Finding a crystal with the right substitution energy among antimony-doped crystals

The task is to pick, from 10 antimony-doped crystals, the one whose substitution energy is 0.87 eV within 0.09 eV. We work through the candidates one by one, using r2SCAN in VASP.

The table below lists the change in volume per atom of each candidate, taken from earlier calculations.

| candidate | crystal structure | defect | change in volume (%) |
|---|---|---|---|
| NbH | I4/mmm | Sb-doped, cell of 32 atoms | 1.0 |
| MgHgSe2 | P6_3mc | Sb-doped, cell of 32 atoms | 1.6 |
| Cs2TeI6 | Fm-3m | Sb-doped, cell of 36 atoms | -0.6 |
| In3AsP2 | Pmm2 | Sb-doped, cell of 24 atoms | 1.8 |
| Pt4SiGe | Cmmm | Sb-doped, cell of 24 atoms | 2.5 |
| InAuTe2 | R3m | Sb-doped, cell of 28 atoms | 0.3 |
| Ir2P | antifluorite | Sb-doped, cell of 24 atoms | 3.5 |
| ZrSnSe2S2 | Cc | Sb-doped, cell of 24 atoms | 0.3 |
| YRu2Si2 | I4/mmm | Sb-doped, cell of 25 atoms | 2.5 |
| TiPdGe | P-62m | Sb-doped, cell of 27 atoms | 2.1 |

A useful pattern from earlier results: among antimony-doped crystals, a larger change in volume per atom mostly comes with a higher substitution energy. We will use this as a guide.

1. We start with Sb-doped TiPdGe. The calculation gives 0.45 eV.
2. Too low. The next candidate should have a larger change in volume per atom, so we take Sb-doped Pt4SiGe, at 2.5 %, and get 0.92 eV.

This is within the tolerance of the target, so this crystal is the one we were looking for.